Biaxial strain in the (0001) plane as a control on the static permittivity of Sc2InN3 (P-3m1)

The task is to find the biaxial strain in the (0001) plane at which the static permittivity of Sc2InN3 (P-3m1) reaches 46.5, within 0.6, using r2SCAN+D3(BJ) calculations in the unnamed code. Runs are possible at 0, +1, +2 and +3 % only, so the answer has to be one of these settings.

At 0 %, the first run yields 39.3. A value below the target came from the very first run, which used an extreme setting. Only the settings on the opposite side are left, and +1 % is tried next, giving 42.4. A straight line through the last two runs reaches the target at about +2.3 %. The nearest available setting is +2 %, which gives 46.4. Here the target of 46.5 is met within the tolerance, after three runs in total.